At which strain along [100] under uniaxial stress does the mean nearest-neighbour distance of Zn5Ni4Pt (C2/m) reach 2.520 Å, within 0.001 Å? This is answered with PET-OMat-S calculations in UPET. Runs are available only at -3, -1.5, 0, +1.5 and +3 %.

The first run, at -3 %, gives 2.504 Å. The result so far is too low, and stretching a crystal usually moves its atoms apart. This points to -1.5 %, which gives 2.509 Å. The last two runs, joined by a straight line, put the target near +1.8 %. The run at +1.5 %, the closest setting available, gives 2.516 Å. A straight line through the last two runs reaches the target at about +3.2 %. The nearest available setting, +3 %, gives 2.520 Å. This meets the target of 2.520 Å within tolerance, so no further runs are needed.

Runs, in order of execution:

```json
[
  {"strain (%)": -3, "mean nearest-neighbour distance (Å)": 2.504},
  {"strain (%)": -1.5, "mean nearest-neighbour distance (Å)": 2.509},
  {"strain (%)": 1.5, "mean nearest-neighbour distance (Å)": 2.516},
  {"strain (%)": 3, "mean nearest-neighbour distance (Å)": 2.520}
]
```